Using MACE-MPA-0 in MACE, we calculate the transverse speed of sound of 13 crystals of space group P4/mmm that contain tin, one at a time, until we find one at 1.93 km/s within 0.07 km/s.

Earlier calculations provide the mean nearest-neighbour distance of every candidate, as listed here.

```
candidate	mean nearest-neighbour distance (Å)
LaSn2Pb	3.4313
Sr3Nb2SnO9	2.2111
YPtSn2	3.1362
BaSrTaSnO6	2.2048
NaLaSn2O6	2.1961
TiSnPb2O6	2.1526
Ni2AuSn	2.7109
SrNb2SnO6	2.2077
MgSnTe2	3.1028
KLaSn2O6	2.2079
Ba3Hf2SnO9	2.2682
RbLaSn2O6	2.2176
LiLaSn2O6	2.1905
```

When choosing among crystals of space group P4/mmm that contain tin, it helps that a larger mean nearest-neighbour distance has mostly gone with a lower transverse speed of sound in earlier results for such crystals. We let this guide the search. The search opens with SrNb2SnO6, whose calculated transverse speed of sound is 2.93 km/s. We are too high, which points to a crystal with a larger mean nearest-neighbour distance. With 2.7109 Å, Ni2AuSn fits, and it gives 1.89 km/s. So this crystal is the one we were searching for, and we can stop here.